I looked for the biaxial strain in the (11-20) plane at which the maximum zone-centre phonon frequency without LO shift of Al2GaN3 (P3m1) hits 740.5 cm⁻¹ (tolerance 2.0 cm⁻¹), using PBEsol in VASP 6.6.1. Runs are only available at -1, 0, +1 and +2 %.

Starting at 0 %: 772.9 cm⁻¹. Too high. With one point the direction is unclear, so a second run at −1 % gives 788.9 cm⁻¹.

The last two runs, joined by a straight line, put the target near +2.0 %. The closest available, +2 %, gives 739.7 cm⁻¹. That meets the target of 740.5 cm⁻¹ within the tolerance, so no further runs are needed.